Among 12 crystals of space group Cm, a crystal with an effective electron mass of 1.7 mₑ, within 0.1 mₑ, is sought. Candidates are calculated one after the other with PBE+D3(BJ) in GPAW.

The minimum direct gap of each candidate, as known from earlier calculations, is listed in the following table.

| candidate | minimum direct gap (eV) |
|---|---|
| Ga2In2TeS3 | 0.7 |
| AlCuI3Br | 0.9 |
| Ga5In3Se8 | 0.5 |
| Ga5In3TeSe7 | 0.5 |
| AlIn2As2P | 0.7 |
| Ga3TeSe2 | 0.6 |
| Bi2I3Br3 | 2.3 |
| AsPBr4N2 | 2.2 |
| In2SbBr | 0.4 |
| HfSn2Se2S4 | 0.9 |
| YBi2SbS6 | 1.1 |
| Hf2TiSnS8 | 0.6 |

Among crystals of space group Cm, a larger minimum direct gap has mostly been found together with a larger effective electron mass in earlier results. The choice of the next candidate is guided by this. A first calculation was made for Ga5In3TeSe7, giving 0.1 mₑ. To bring the result up, a candidate with a larger minimum direct gap is needed. The next calculation is for YBi2SbS6, with a minimum direct gap of 1.1 eV, and gives 0.3 mₑ. Since the result was too low, AsPBr4N2 was chosen next for its larger minimum direct gap of 2.2 eV. A value of 3.0 mₑ was obtained. At this stage the search is considered complete, with no crystal found. The results so far, read together with the search rule, point to a minimum direct gap between 1.1 eV and 2.2 eV. No untried candidate is located in that range. Of all the results, the one for AsPBr4N2 came closest, at 3.0 mₑ. The total effort amounted to three runs.